**Finding a crystal of a chosen formation energy among crystals that contain tantalum**

Sought: which of 11 crystals that contain tantalum has a formation energy of −0.945 eV/atom, within 0.100 eV/atom. The formation energy is calculated with PBE in Quantum ESPRESSO 7.5, one candidate at a time.

For guidance, the already known mean atomic mass of every candidate is tabulated below.

| candidate | structure | mean atomic mass (u) |
|---|---|---|
| LaTaO4 | P2/c | 64.0 |
| TaW3 | P4_2/mmc | 183.1 |
| KLiTa2O6 | R32 | 50.4 |
| Ta3CN2 | Ama2 | 97.1 |
| TiTaRu4 | F-43m | 105.5 |
| Ta3Nb2VN6 | P3 | 72.0 |
| Ta4W2CN5 | Pm | 97.8 |
| K2ScTa2O8 | P4/mmm | 47.2 |
| Ta3Si4Ge2 | C2 | 88.9 |
| YTaO4 | P-4m2 | 55.6 |
| Ta2Nb3CN4 | P3m1 | 70.9 |

Among crystals that contain tantalum, a higher mean atomic mass has mostly gone with a higher formation energy in earlier results. The choice is guided by this.

For K2ScTa2O8, taken first, the formation energy is −2.293 eV/atom. Since the last value falls short of the target, a candidate with a higher mean atomic mass is chosen. Ta3CN2 (97.1 u) gives −0.902 eV/atom. With this, a crystal matching the target of −0.945 eV/atom is identified. The search ends here.